### Target volume per atom of TaCu3Se4 (P-43m): scan over share of Se replaced by S

We searched for the share of Se replaced by S that brought the volume per atom of TaCu3Se4 (P-43m) to 22.27 Å³, within 0.10 Å³, using r2SCAN calculations in the unnamed code. Runs could be carried out only at 0, 25, 50, 75 and 100 %.

At 50 %, the first calculation gave 21.70 Å³. Because the value was too low and one run could not tell the direction, the next run was placed at 0 %. It gave 22.74 Å³. A linear estimate from the last two runs put the target at about 23 %, so we ran at 25 %, the closest setting available. It gave 22.22 Å³. That result was close enough to 22.27 Å³, so the search stopped after three runs.